Screening of crystals that contain selenium for a target mean nearest-neighbour distance

The search concerns which of 14 crystals that contain selenium has a mean nearest-neighbour distance of 2.78 Å to within 0.02 Å. Candidates are evaluated one by one using rev-vdW-DF2 in Quantum ESPRESSO.

The mean atomic mass of each candidate, known beforehand, is listed below.

| candidate | mean atomic mass (u) |
|---|---|
| RhAsSe3 (C2/m) | 82.95 |
| AlAuBi2Se5 (P3m1) | 115.20 |
| ZrHf2Se5S (Cm) | 97.24 |
| ReWTe3Se (P3m1) | 138.64 |
| Bi4SeS (P3m1) | 157.83 |
| Ga2SeS (P-6m2) | 62.62 |
| Ge2Sb2Se5 (P-3m1) | 87.07 |
| Pt4Te5SeS2 (P3m1) | 130.12 |
| BSe (R-3m) | 44.89 |
| Fe2AsPSe6 (Cm) | 69.14 |
| SeBr (Aea2) | 79.44 |
| NbBSe (R-3m) | 60.90 |
| Ge2Sn2TeSeS2 (Pm) | 81.67 |
| PdTeSe (P3m1) | 104.33 |

The choice of candidates is guided by earlier results for crystals that contain selenium, in which those with a higher mean atomic mass mostly show a larger mean nearest-neighbour distance. For PdTeSe, chosen as the starting candidate, the mean nearest-neighbour distance is found to be 2.63 Å. The value falls short of the target, so a candidate with a higher mean atomic mass is chosen. For AlAuBi2Se5 (115.20 u), 2.77 Å is obtained. This result is within the tolerance, so this crystal was identified as the one sought.